For CuBiSeO (P4/nmm), the pressure is sought that brings the band gap to 0.475 eV, within 0.020 eV, using PBE calculations in VASP. No setting other than 0, 4, 8 and 16 GPa can be run.

A first calculation at 0 GPa returns 0.276 eV.
Since the first run sat at the edge of the available settings and fell short of the target, the search can move in one direction only. 8 GPa comes next and yields 0.487 eV.
The result lies close enough to 0.475 eV, within the tolerance, and the search is complete.